At which pressure does the volume per atom of Li2TaNbO6 (P4/m) come to 11.497 Å³, within 0.020 Å³? Calculations with MACE-MPA-0 in MACE 0.3.16 answer the question. Runs exist only at the following settings: 0, 1.5, 3 and 6 GPa.

The search begins at 0 GPa, which gives 11.724 Å³.

So far the result is too high. Because pressure lowers the volume per atom, the next run uses 1.5 GPa and obtains 11.600 Å³.

From a linear estimate through the last two points, the target lies near 2.7 GPa. We take 3 GPa, the nearest setting, and get 11.483 Å³.

The result is close enough to the target, and no further run is needed.